# Finding the biaxial strain in its plane that gives BN (single layer) a chosen minimum direct gap

This search looks for the biaxial strain in its plane that gives BN (single layer) a minimum direct gap of 4.594 eV ± 0.010 eV. The runs are made with PBE in Quantum ESPRESSO 7.5. Runs are possible only at 0, +0.75, +1.5 and +2.25 %.

The first run, at +2.25 %, gives 4.507 eV. The first run used a setting at one end of the range. Its value was too low. Only settings on one side remain. The next run uses +0.75 %. It gives 4.622 eV. The runs at +0.75 % and +2.25 % bracket the target. The next run is at +1.5 %, which lies between the two. It gives 4.564 eV. No setting meets the target. The target 4.594 eV falls between the results for +0.75 % and +1.5 %, which are neighbours. Both miss the tolerance. The nearer one is +0.75 %, at 4.622 eV. Linear interpolation gives about +1.11 %.